MgZnO2 (Pmmn): density against biaxial strain in the (010) plane

Which biaxial strain in the (010) plane gives MgZnO2 (Pmmn) a density of 5.170 g/cm³, to within 0.010 g/cm³? Calculations with PBEsol in VASP are used to find out. Consider only -2, -1, 0, +1 and +2 %, since runs at any other setting are not possible here.

The run at 0 % returns 5.292 g/cm³. With the value too high, the next setting is chosen on the side indicated by the fact that stretching a crystal usually lowers its density. This is +2 %, and the result is 5.174 g/cm³. This lies within the tolerance, and the search ends.